Candidates: 8 crystals that contain magnesium. Target volume per atom: 12.290 Å³, within 0.400 Å³. Method: r2SCAN+D3(BJ)-ATM in the unnamed plane-wave code, one candidate at a time. For every candidate, the mean atomic mass is already known:

<table>
<tr><th>candidate</th><th>mean atomic mass (u)</th></tr>
<tr><td>Mg2Zn2CdS5 (Imm2)</td><td>45.21</td></tr>
<tr><td>Mg2Zn2CdTe5 (Imm2)</td><td>92.98</td></tr>
<tr><td>MgO (P4_2/mnm)</td><td>20.15</td></tr>
<tr><td>Mg3Zn5Te8 (Cm)</td><td>88.79</td></tr>
<tr><td>MgAg2GeSe4 (I-4)</td><td>78.57</td></tr>
<tr><td>MgCdTe2 (I-42d)</td><td>97.98</td></tr>
<tr><td>MgCdSe2 (I-42d)</td><td>73.66</td></tr>
<tr><td>MgZnSe2 (Pmc2_1)</td><td>61.91</td></tr>
</table>

Earlier results cover crystals that contain magnesium. In these, the volume per atom is mostly larger where the mean atomic mass is higher. The search uses this as a guide.

The first candidate is Mg2Zn2CdTe5. Its volume per atom comes out at 31.452 Å³.

The result is too high. Next is MgO, with a lower mean atomic mass (20.15 u). It gives 12.231 Å³.

This is the crystal that was looked for. The search took two runs.